**Search over pressure for a target lattice parameter c in LaLuAl2O6 (P4/mmm)**

For LaLuAl2O6 (P4/mmm), we searched for the pressure at which the lattice parameter c equals 7.3550 Å to within 0.0030 Å, using PBEsol as implemented in VASP 6.6.1. Runs could be performed only at 0, 1.5, 3 and 4.5 GPa.

At 0 GPa, the first calculation yields 7.4069 Å. Our value is too high. We know that pressure usually shortens the lattice parameters, so the next setting to try is 1.5 GPa, and it yields 7.3896 Å. Fitting a straight line to the last two points gives an estimate of about 4.5 GPa. The next run is at the nearest available setting, 4.5 GPa, and gives 7.3565 Å. This value is close enough to the target of 7.3550 Å, and no further runs are needed.